We want the shear strain between [1-100] and [0001] at which SrMg4Ti (P-6m2) has a mean nearest-neighbour distance of 2.975 Å, with a tolerance of 0.001 Å. Each run is a SevenNet-l3i5 calculation in SevenNet 0.13.0. The available settings are 0, +1.5, +3 and +4.5 %. Values between them cannot be run.

The first run, at 0 %, gives 2.979 Å.

The result of the first run, made at the edge of the range of settings, was above the target. This leaves settings on one side only. Of these, +1.5 % is run next, with the result 2.975 Å. This result is within the tolerance, and the search ends after two runs.